Suppose we want the in-plane stress of Na2MgZnAs2 (P-4m2) to be −2.1 GPa, give or take 0.2 GPa. What biaxial strain in the (001) plane is needed? Calculations with PET-MAD-S 1.6, using UPET, will tell us. Only the following settings are available for the runs: -2, -1, +1 and +2 %.

We begin at +1 %, which gives 0.9 GPa. At the moment the value is too high. It helps to recall that more stretching needs more tensile stress. Following this, we choose −1 %, and the result is −0.9 GPa. A linear estimate from the last two runs points to about −2.3 %. The nearest setting we can use is −2 %, and it gives −2.0 GPa. This is near enough to −2.1 GPa, so we stop after three runs.

To sum up, the following table gathers the runs described so far, listed in the order in which they were done.

```
strain (%)  in-plane stress (GPa)
1                             0.9
−1                           −0.9
−2                           −2.0
```